### Searching crystals that contain cadmium for a given formation energy

Among 11 crystals that contain cadmium, one is wanted with a formation energy of -0.81 eV/atom, give or take 0.04 eV/atom. The formation energy comes from r2SCAN calculations in GPAW 26.7.0, run for one candidate at a time. To guide the choice, the mean atomic mass is known for all candidates:

```json
[
  {"candidate": "Zn5CdTe6", "structure": "Cm", "mean atomic mass (u)": 100},
  {"candidate": "Cd3Pb3SeS5", "structure": "P3m1", "mean atomic mass (u)": 100},
  {"candidate": "CdSnSe2", "structure": "P-4m2", "mean atomic mass (u)": 97},
  {"candidate": "CdS", "structure": "P6_3mc", "mean atomic mass (u)": 72},
  {"candidate": "Cd2Pb2TeSeS2", "structure": "Amm2", "mean atomic mass (u)": 114},
  {"candidate": "MgCdHg2SeS3", "structure": "Pm", "mean atomic mass (u)": 89},
  {"candidate": "CdCu4HgSi2O8", "structure": "Pm", "mean atomic mass (u)": 47},
  {"candidate": "ZnCd3Te4", "structure": "Pm", "mean atomic mass (u)": 114},
  {"candidate": "Mg3Zn2CdTe6", "structure": "P3m1", "mean atomic mass (u)": 90},
  {"candidate": "Cr4CdCoO8", "structure": "F-43m", "mean atomic mass (u)": 36},
  {"candidate": "Cd5HgTe6", "structure": "C2/m", "mean atomic mass (u)": 127}
]
```

For crystals that contain cadmium, earlier results point to a simple pattern: the mean atomic mass and the formation energy tend to rise together. A higher mean atomic mass mostly means a higher formation energy, and the choice follows from that.

Starting with Zn5CdTe6, the calculation gives -0.56 eV/atom. That is above the target. Next comes MgCdHg2SeS3, with a lower mean atomic mass of 89 u, and it gives -0.72 eV/atom. Since the result is above the target, a crystal with a lower mean atomic mass comes next. CdCu4HgSi2O8, at 47 u, gives -1.38 eV/atom. That is below the target. Next comes CdS, with a higher mean atomic mass of 72 u, and it gives -0.82 eV/atom. This is the crystal that was being looked for, so the search ends here.